At which pressure does Os (hcp) reach a volume per atom of 13.825 Å³, within 0.009 Å³? r2SCAN calculations in the unnamed plane-wave code answer this. The calculations can be run at 0, 1.5, 3, 4.5 and 6 GPa and at no other setting.

The first run, at 0 GPa, gives 14.014 Å³. So far the value is too high, and pressure lowers the volume per atom. This points to 3 GPa, giving 13.918 Å³. The last two runs, joined by a straight line, point to about 5.9 GPa. At 6 GPa, the closest available, the result is 13.825 Å³. This lies within the tolerance. Done after three runs.